At which share of Se replaced by S the lattice parameter a of WSe2 (P6_3/mmc) comes to 3.173 Å, within 0.006 Å, is settled here by calculations with rev-vdW-DF2 in VASP. Only the settings 0, 12.5, 50, 87.5 and 100 % were available for the runs.

Starting at 50 %, the calculation gives 3.233 Å. This is too high, and a single run does not show which way to go, so a second run is made at 12.5 %. It gives 3.285 Å. According to a linear estimate from the last two runs, the target lies near 93 %. The closest available setting, 87.5 %, gives 3.185 Å. From a straight line through the last two points, about 96 % should reach the target. Running at the nearest setting, 100 %, gives 3.170 Å. The tolerance is satisfied at this point, which concludes the search.

Gathered here, in order of execution, are all the runs discussed in the preceding paragraphs.

| share replaced (%) | a (Å) |
|---|---|
| 50 | 3.233 |
| 12.5 | 3.285 |
| 87.5 | 3.185 |
| 100 | 3.170 |